# Selecting from crystals with the wurtzite structure by minimum optical phonon frequency

We look for a crystal with a minimum optical phonon frequency of 23.6 cm⁻¹ within 3.0 cm⁻¹ among 10 crystals with the wurtzite structure. Each candidate gets its own LDA calculation in VASP. The table below lists the known mean atomic mass of each candidate.

| candidate | mean atomic mass (u) |
|---|---|
| SiSn | 73.4 |
| ZnTe | 96.5 |
| BP | 20.9 |
| HgTe | 164.1 |
| HgS | 116.3 |
| AlP | 29.0 |
| CdS | 72.2 |
| GaP | 50.3 |
| CdTe | 120.0 |
| InP | 72.9 |

Earlier results for crystals with the wurtzite structure show that those with a higher mean atomic mass mostly have a lower minimum optical phonon frequency. We use this to guide the choice. The search begins with CdS and obtains 41.8 cm⁻¹. Too high, so we turn to a higher mean atomic mass and pick ZnTe (96.5 u). The result is 42.6 cm⁻¹. Contrary to the rule, ZnTe lands further from the target, so other factors besides the mean atomic mass matter. We continue. We need a higher mean atomic mass and take HgS, with 116.3 u. It returns 25.2 cm⁻¹. This meets the target 23.6 cm⁻¹, so this crystal is the one we look for. The search ends after three runs.